Calculations in UPET with PET-OMat-S give the elastic constant C33 of one candidate at a time. The search covers 14 crystals of space group R3m. The target is 239.8 GPa, within 10.0 GPa. The volume per atom of every candidate is known from earlier calculations. Here they are.

| candidate | volume per atom (Å³) |
|---|---|
| CuAgPdSn | 16.78 |
| KVS2 | 20.89 |
| FeCoNiPt | 12.56 |
| AlBSbN | 14.89 |
| InAgSeS | 21.65 |
| CuSbS2 | 22.62 |
| Ti3Mo2C2N3 | 10.01 |
| ZrHf3CN3 | 12.02 |
| TaNb3Co8 | 12.64 |
| SrTiNi2As2 | 18.78 |
| NaTiBrN | 16.62 |
| Si7Ge4C3 | 16.36 |
| GaAlAs2 | 23.68 |
| HfNb4C2N3 | 11.41 |

Among crystals of space group R3m, a larger volume per atom mostly goes with a lower elastic constant C33. Earlier results show this. We use it to pick the next candidate.

1. For InAgSeS, the first candidate, the calculation gives 88.3 GPa.
2. This falls short. A smaller volume per atom should help, so Si7Ge4C3 is tried. Its volume per atom is 16.36 Å³, its result 238.9 GPa.

The search ends with Si7Ge4C3. Its value of 238.9 GPa lies within the tolerance. Total: two runs.